### Finding the biaxial strain in the (001) plane that gives GeSnO4 (I4_1md) a set band gap

We want the biaxial strain in the (001) plane at which the band gap of GeSnO4 (I4_1md) reaches 1.64 eV, within 0.01 eV. r2SCAN calculations in GPAW 26.7.0 answer this. The geometries are those relaxed with PBEsol, not with the method used for the values. We restrict the search to the settings we can compute, which are -1.5, 0, +1.5 and +3 %.

The search starts at 0 %, with a result of 1.73 eV. The value is too high. One run does not show which way to go, so we try +1.5 %. It gives 1.64 eV. The result is within the tolerance, so no further run is needed.